The aim was to find the biaxial strain in the (001) plane at which the maximum zone-centre phonon frequency without LO shift of Si7Sn (P-43m) reached 476.7 cm⁻¹, within 0.7 cm⁻¹. This was answered with PBE calculations in VASP 6.6.1. No runs were possible between or beyond the listed settings, which were -1, -0.5, 0, +0.5 and +1 %.

The search began at 0 %, which gave 470.5 cm⁻¹. The value was too low. With only one run, the direction was unknown, so a second run followed at -0.5 %, giving 473.8 cm⁻¹. From the last two runs, a linear estimate pointed to about -0.94 %. At -1 %, the nearest setting available, the result was 477.0 cm⁻¹. This was within the tolerance, and the search ended after three runs.

All runs described above are listed below in the order in which they were made.

| strain (%) | max. phonon at Γ, no LO shift (cm⁻¹) |
|---|---|
| 0 | 470.5 |
| -0.5 | 473.8 |
| -1 | 477.0 |